I looked for the pressure at which Na4Br3Cl (Pm-3m) has a mean nearest-neighbour distance of 2.90 Å, within 0.01 Å. The runs used PBEsol in VASP. The calculations can only be done at 0, 0.5, 1, 1.5 and 2 GPa, so those are the values to pick from.

At 0 GPa, the result was 2.92 Å.

The value is too high. From physics, pressure usually brings the atoms closer together. So the next run uses 0.5 GPa. The result is 2.90 Å. This lies within the tolerance of the target. The search took two runs.